## Searching crystals that contain aluminium for a target minimum direct gap

Using LDA in CP2K, candidates from 15 crystals that contain aluminium are calculated one after the other until one has a minimum direct gap within 0.100 eV of 2.538 eV. Formation energies for each candidate, from earlier calculations:

\begin{tabular}{lrr}
\hline
candidate & structure & formation energy (eV/atom) \\
\hline
MgAlGaO4 & Imma & -2.8164 \\
AlBP2 & P3m1 & -0.2444 \\
Al2InSbP2 & I-4m2 & -0.3107 \\
Y2AlInN4 & P2/m & -1.3502 \\
Al2TeSe & P6\_3mc & -0.5118 \\
ScAl3N4 & P-43m & -1.7394 \\
AlPS4 & P222 & -0.6705 \\
Sc2Al2InN5 & R-3m & -1.5395 \\
Al3AsP2 & Imm2 & -0.5877 \\
Al2GaN3 & P3m1 & -1.4397 \\
Sc2AlGaO6 & R3 & -3.3050 \\
AlGa2In3Se3S3 & Cm & -0.6078 \\
ScAl2InN4 & I-4 & -1.3983 \\
Na2AlGaO4 & P-3m1 & -2.1322 \\
Al3Ga4N7 & R3m & -1.2096 \\
\hline
\end{tabular}

Previous data on crystals that contain aluminium link a higher formation energy to a smaller minimum direct gap in most cases, and that steers which candidate comes next.

Starting with MgAlGaO4, the result is 3.910 eV. With the value too high, ScAl3N4 comes next for its higher formation energy of -1.7394 eV/atom, and it gives 3.673 eV. The result lies above the target, so the search moves to a higher formation energy. AlPS4, at -0.6705 eV/atom, gives 2.416 eV. The result lies below the target, so the search moves to a lower formation energy. Al3Ga4N7, at -1.2096 eV/atom, gives 2.605 eV. Found it. This crystal meets the tolerance after four runs.